# Matching a target longitudinal speed of sound within a set of crystals that contain lanthanum

In this protocol the longitudinal speed of sound of 11 crystals that contain lanthanum is calculated one crystal after the other with MACE-MPA-0 in MACE until one of them reaches 4.8 km/s within 0.1 km/s.

For each candidate, the mean nearest-neighbour distance is already known from previous calculations, as the table shows.

| candidate | structure | mean nearest-neighbour distance (Å) |
|---|---|---|
| LaNiPd4 | Cmmm | 2.6947 |
| LaSm | R-3m | 3.6783 |
| La2LuInO6 | R3 | 2.2340 |
| LaYTaNbO8 | C2 | 1.9903 |
| LaScAs2O8 | I-4m2 | 1.8292 |
| Ba3LaTaAl3O12 | Amm2 | 2.1122 |
| LaHf2AgO6 | P4/mmm | 2.2125 |
| LaScAl2O6 | P-3m1 | 1.9452 |
| La2Te2BrCl | Pmc2_1 | 3.1393 |
| La3Al2CoO9 | P4/mmm | 2.0694 |
| LaInPd | P-62m | 2.9827 |

The choice of candidate follows a trend seen in earlier results for crystals that contain lanthanum: where the mean nearest-neighbour distance is larger, the longitudinal speed of sound is mostly lower.

The calculation for LaSm, the first candidate, yields 2.8 km/s. Because the last result is too low, we move to LaNiPd4, whose mean nearest-neighbour distance of 2.6947 Å is smaller. The calculation yields 4.3 km/s. From the last two results on a straight line, the target lies at about 2.3668 Å in mean nearest-neighbour distance. The run on La2LuInO6 (2.2340 Å) gives 5.0 km/s. The search ends here without a match. Judging from the results so far and the rule that guided the selection, the sought crystal should have a mean nearest-neighbour distance between 2.2340 Å and 2.6947 Å, yet none of the untried candidates falls within that interval. The closest result was that of La2LuInO6, with 5.0 km/s.